Question: which of 8 beryllium vacancies reaches a defect formation energy of 1.27 eV, within 0.03 eV? I compute candidates one by one using PBEsol in GPAW.

Known maximum shifts of a host atom from earlier calculations, one per candidate:

| candidate | crystal structure | defect | max. shift of a host atom (Å) |
|---|---|---|---|
| MnBe2 | P6_3/mmc | Be vacancy (site 1 of 2), cell of 35 atoms | 0.06 |
| TaBe12 | I4/mmm | Be vacancy (12-fold site), cell of 25 atoms | 0.08 |
| CaBe2Ge2 | P4/nmm | Be vacancy (4-fold site), cell of 29 atoms | 0.08 |
| BeGeTeC | I2_12_12_1 | Be vacancy, +3% biaxial strain in the (010) plane, cell of 31 atoms | 0.25 |
| BeCo2Si | Heusler | Be vacancy, cell of 31 atoms | 0.02 |
| BeGeAsP | R3m | Be vacancy, cell of 27 atoms | 0.18 |
| TiBe12 | I4/mmm | Be vacancy (10-fold site), cell of 25 atoms | 0.08 |
| Ta2Be | I4/mcm | Be vacancy, cell of 23 atoms | 0.14 |

Among beryllium vacancies, a larger maximum shift of a host atom has mostly gone with a higher defect formation energy in earlier results. This guides which candidate I try next.

The first candidate is the Be vacancy in Ta2Be, and its defect formation energy comes out as 2.04 eV.

The result is above the target. Next is the Be vacancy in BeCo2Si, whose maximum shift of a host atom is smaller at 0.02 Å. It gives 1.29 eV.

This is the crystal I was looking for, so the search ends here.